Effect of share of Hf replaced by Ta on the distance to the site's neighbours of HfFe2 (cubic Laves)

Goal: find the share of Hf replaced by Ta at which HfFe2 (cubic Laves) has a distance to the site's neighbours of 2.9064 Å, within 0.0001 Å. We use MACE-MPA-0 calculations in MACE. The data set covers 0, 6.25, 12.5 and 25 % and no other settings.

We start at 6.25 %. This gives 2.9107 Å. This is too high. One run does not show which way to go, so a second run is made at 12.5 %. It gives 2.9067 Å. The last step went the right way but not far enough. The next run is at 25 %, further on. It gives 2.9064 Å. That is within the tolerance. In total the search took three runs.